## Search for a specified minimum direct gap in crystals of space group P4/mmm

Using HSE06@PBE in GPAW, we calculate the minimum direct gap of 11 crystals of space group P4/mmm one by one until a value of 3.11 eV, within 0.06 eV, is found. Structural relaxation had been carried out with PBE before the present calculations. Below, each candidate is listed with its known mean atomic mass.

```
candidate  mean atomic mass (u)
Sr2TaAlO6                 47.92
HfAl2PbO6                 53.56
Rb2PdCl4                  59.88
CaMgF4                    23.40
Tl2BrCl                  131.03
HfAl2SnO6                 44.72
Mg2ZnCdO4                 36.30
TaInSn2O6                 62.92
HfAl2GeO6                 40.11
NaLiTa2O6                 48.78
Zr2SnPbO6                 60.44
```

Among crystals of space group P4/mmm, a higher mean atomic mass mostly goes with a smaller minimum direct gap, according to earlier results. The search uses this trend.

1. The calculation begins with Tl2BrCl and yields 2.70 eV.
2. Since the result falls short of the target, the next candidate has a lower mean atomic mass. This is TaInSn2O6 (62.92 u), which gives 2.81 eV.
3. This is below the target, so a crystal with a lower mean atomic mass is next: Zr2SnPbO6, with 60.44 u. It gives 3.11 eV.

The search is thus complete after three runs, with this crystal as the result.